### Which of the crystals that contain zinc has the formation energy we want

You wanted to know which of the 9 crystals that contain zinc has a formation energy of −2.0440 eV/atom, within 0.0800 eV/atom. Since the formation energy has to be calculated for one candidate at a time, I ran them one after another with PBEsol in VASP. I started from the known mean atomic mass of each candidate, listed in the table below.

\begin{tabular}{lr}
\hline
candidate & mean atomic mass (u) \\
\hline
Zn6Al3GaO12 (Cm) & 33 \\
Zn2GaIn3Te8 (C2) & 112 \\
ZnCoO2 (P3m1) & 39 \\
MgZnSbI (P3m1) & 85 \\
ZnCu2SiSe4 (I-4) & 67 \\
Mg3Zn2HgO6 (Cm) & 42 \\
ZnCdSi2As4 (I-4) & 67 \\
ZnCoTe2 (P4/mmm) & 95 \\
ZnCo3Au3Pd (P4mm) & 117 \\
\hline
\end{tabular}

In earlier results for crystals that contain zinc, the ones with a higher mean atomic mass mostly have a higher formation energy too, so I picked candidates with that in mind. My first choice was ZnCo3Au3Pd, and its formation energy turned out to be 0.0874 eV/atom. Since the result was above the target, I moved to Zn6Al3GaO12, with a lower mean atomic mass of 33 u, and got −2.0324 eV/atom. This is therefore the crystal the search was meant to find, reached after two runs.